My goal was to find, among 16 crystals of three elements, one whose minimum direct gap comes to 0.424 eV within 0.100 eV. I ran PBE calculations in CP2K 2026.2 for one candidate at a time. The crystal structures I started from were relaxed with LDA. Here are the candidates with their mean atomic mass, which I had beforehand:

```
candidate  structure  mean atomic mass (u)
LiBiO3          R-3c                    53
HfSiO4        I4_1md                    45
Zn5TeS4        I-4m2                    58
Al5GaN6         P31m                    24
AlB5N6            Cm                    14
SrSnS2        P2_1/c                    68
Cd3Te2Se        P3m1                   112
GaAlP2          P3m1                    40
GaInO3      P6_3/mmc                    47
Sc2SeS2        I-4m2                    47
Zn2SiO4        I-42m                    32
MgZn5Se6        P3m1                    69
ZnHgF4          Cmmm                    57
Sr3W2O9         R-3c                    55
AlGa2P3         P3m1                    43
Sr3Mo2O9        R-3c                    43
```

Earlier results for crystals of three elements show that those with a higher mean atomic mass mostly have a smaller minimum direct gap, so I used that to guide my choice.

I began with Sr3Mo2O9 and found a minimum direct gap of 2.833 eV. Too high. Next I took MgZn5Se6, whose mean atomic mass is higher (69 u), and got 1.553 eV. The result exceeded the target, and a candidate with a higher mean atomic mass was chosen, Cd3Te2Se at 112 u. This gave 0.482 eV. So this is the crystal I was looking for, and I stopped after three runs.